### NaAuTe (P6_3/mmc): the strain along [0001] under uniaxial stress that gives a chosen density

For NaAuTe (P6_3/mmc), the strain along [0001] under uniaxial stress is sought at which the density equals 6.88 g/cm³ to within 0.01 g/cm³. The runs use PBE in VASP 6.6.1. Calculations can be done at -1, -0.5, 0, +0.5 and +1 % and at no other setting.

At 0 %, the first run gives 6.94 g/cm³. It is known that stretching a crystal usually lowers its density. With the current value too high, the search continues at +0.5 %, which yields 6.91 g/cm³. A linear estimate from the last two runs puts the target at about +1.00 %. The nearest available setting, +1 %, gives 6.88 g/cm³. With this value the target of 6.88 g/cm³ is met, and no further run is needed.